## A crystal with a chosen density of states near the Fermi level from among crystals that contain nickel

This section follows a search among 11 crystals that contain nickel for a density of states near the Fermi level of 1.40 states/eV per atom, within 0.04 states/eV per atom, in which the candidates are calculated one at a time with PBE in ABINIT.

The table below lists the mean atomic mass, already known, for each of the candidates.

| candidate | mean atomic mass (u) |
|---|---|
| Co2NiGe6 (P-3m1) | 68.04 |
| Al6Co2Ni (P-3m1) | 37.61 |
| Co2NiSi6 (P-3m1) | 38.34 |
| NiGe (Pnma) | 65.66 |
| Al3Ni2 (P-3m1) | 39.67 |
| NiRu (R-3m) | 79.88 |
| NiSiGe (half-Heusler) | 53.14 |
| Ni6Si2B (P-62m) | 46.57 |
| NiPdSi (half-Heusler) | 64.40 |
| NiRu (CsCl type) | 79.88 |
| MnFeNi2 (P4/mmm) | 57.04 |

The candidates are chosen with a rule drawn from earlier results for crystals that contain nickel, in which those with a higher mean atomic mass have mostly shown a higher density of states near the Fermi level.

1. For the first candidate, Al3Ni2, the density of states near the Fermi level is found to be 0.27 states/eV per atom.
2. Since the result falls short of the target, we turn to a higher mean atomic mass and take NiRu (R-3m), with 79.88 u, which gives 1.40 states/eV per atom.

This meets the target 1.40 states/eV per atom within the tolerance, and the search among the crystals concludes after two runs.